Searching among crystals that contain bromine for a given density

Calculations with PBE, carried out in VASP for one candidate after another, are used to find which of 13 crystals that contain bromine has a density of 4.878 g/cm³ within 0.100 g/cm³.

As a guide, the known mean atomic mass of each candidate is collected in the table that follows.

| candidate | structure | mean atomic mass (u) |
|---|---|---|
| KLiBr3 | R-3c | 57.1 |
| CsAuIBr2 | Fmmm | 123.3 |
| MoTeBr2N2 | P-6m2 | 68.6 |
| Co2PBr | R3m | 57.2 |
| Cs2TlSbBr6 | Fm-3m | 107.1 |
| Cs2Sr2Br3Cl3 | P-4m2 | 78.7 |
| SrLi4S2Br2 | P4/mmm | 37.7 |
| CsK3I2Br2 | I4/mmm | 83.0 |
| NaBr | P6_3/mmc | 51.4 |
| Li4AgBr5 | R-3m | 53.5 |
| Cs2Ag2IBr5 | Fmm2 | 100.8 |
| SnIBr | P4/nmm | 108.5 |
| Li2AgBr3 | C2/m | 60.2 |

Within crystals that contain bromine, earlier results show the density mostly rising as the mean atomic mass does, so that a higher mean atomic mass points to a higher density. This guides the selection. We begin with NaBr, which gives 2.580 g/cm³. With the last value too low, Cs2TlSbBr6 is taken next, as its mean atomic mass (107.1 u) is higher. The calculation yields 4.153 g/cm³. Since the value falls short of the target, the search moves to CsAuIBr2, whose mean atomic mass of 123.3 u is higher. Its result is 5.146 g/cm³. The result lies above the target. The next candidate therefore has a lower mean atomic mass, namely SnIBr at 108.5 u, and gives 4.913 g/cm³. That matches the target of 4.878 g/cm³ within the tolerance, so this is the crystal that was looked for.